Problem: which of 10 crystals of the Cu3Au type has a Grüneisen parameter of 2.43, within 0.06? We calculate the Grüneisen parameter one candidate at a time, with PBEsol in Quantum ESPRESSO.

The table lists the bulk modulus of each candidate. These values come from earlier calculations.

| candidate | bulk modulus (GPa) |
|---|---|
| Sr3Ca | 13 |
| ScIn3 | 66 |
| LaIn3 | 59 |
| CaTl3 | 40 |
| Au3Pd | 182 |
| YPd3 | 147 |
| SrCa3 | 16 |
| TaRh3 | 295 |
| YPb3 | 57 |
| YIn3 | 63 |

We can use a trend found in earlier results for crystals of the Cu3Au type. In these crystals, the Grüneisen parameter is mostly larger where the bulk modulus is higher. That guides our choice.

1. The search begins with ScIn3, which gives 2.01.
2. The result falls short of the target. The next candidate should have a higher bulk modulus. We take YPd3, whose bulk modulus is 147 GPa, and obtain 2.14.
3. That value is too low. A higher bulk modulus should help, so we try Au3Pd (182 GPa). The result is 2.78.

Consider the range that the search rule and the earlier results allow. The wanted bulk modulus lies between 147 GPa and 182 GPa. We check the untried candidates against this range. None of them falls inside it. The best result remains 2.14, obtained for YPd3.